### Search over share of Hf replaced by Ti for a specified mean nearest-neighbour distance of HfS2 (CdI2 type)

This entry records a search for the share of Hf replaced by Ti at which HfS2 (CdI2 type) has a mean nearest-neighbour distance of 2.5436 Å, to within 0.0070 Å. All runs use PBE+D3(BJ) in GPAW. Calculations could be carried out only at the following settings: 0, 25, 50, 75 and 100 %.

A first calculation was made at 75 %. It gave 2.4325 Å. As the value is too low and the direction is not yet known, a second point was calculated at 100 %. The result was 2.4101 Å.

That step increased the distance to the target. The search was therefore continued on the other side, at 50 %, giving 2.4519 Å. Since the last step did not go far enough, 0 % was tried next. The result was 2.5422 Å. The result agrees with the target of 2.5436 Å within the tolerance, so no further runs are needed. The search took four runs.

A complete record of the runs, arranged in the order in which they were performed, is given below.

```
share replaced (%)	mean nearest-neighbour distance (Å)
75	2.4325
100	2.4101
50	2.4519
0	2.5422
```